Among 10 crystals of space group Cm, we look for one with a minimum direct gap of 1.40 eV, within 0.06 eV, calculating each candidate separately with PBE in SIESTA. Earlier calculations give the formation energy for every candidate, as shown in the table.

| candidate | formation energy (eV/atom) |
|---|---|
| Si7Ge5 | 0.02 |
| AlGa2In3N6 | −0.45 |
| Be3HgS4 | −0.71 |
| Zn3Cd5Se8 | −0.62 |
| AlGa5As6 | −0.38 |
| Na2BrClO6 | −0.64 |
| Mg3CdO4 | −2.21 |
| Al2GaP3 | −0.56 |
| Al2In3BN6 | −0.49 |
| ZnCdGe2O4 | −1.13 |

For crystals of space group Cm, earlier results suggest that the formation energy and the minimum direct gap tend to move in opposite directions. Candidates with a higher formation energy are therefore expected to have a smaller minimum direct gap.

Calculating Si7Ge5 first gives a minimum direct gap of 0.63 eV. To bring the value up, the search moves to a lower formation energy. With −0.49 eV/atom, Al2In3BN6 is chosen, and it gives 0.95 eV. A linear estimate from the last two results places the target near a formation energy of −1.21 eV/atom. The closest remaining candidate is ZnCdGe2O4 (−1.13 eV/atom), which yields 1.43 eV. This is the crystal that was sought, and no further candidates need to be checked.